This section looks for the biaxial strain in the (010) plane that gives Ni3Sn2Bi2 (C2/m) a mean nearest-neighbour distance of 2.630 Å, within 0.001 Å. All runs use PBEsol in SIESTA. Calculations are available only at -3, -2, -1 and 0 %.

A first calculation at −1 % yields 2.634 Å. A result that is too high calls for a change of setting. The change is chosen because stretching a crystal usually moves its atoms apart. −2 % is taken next. It yields 2.629 Å. This is within the tolerance. The search ends here.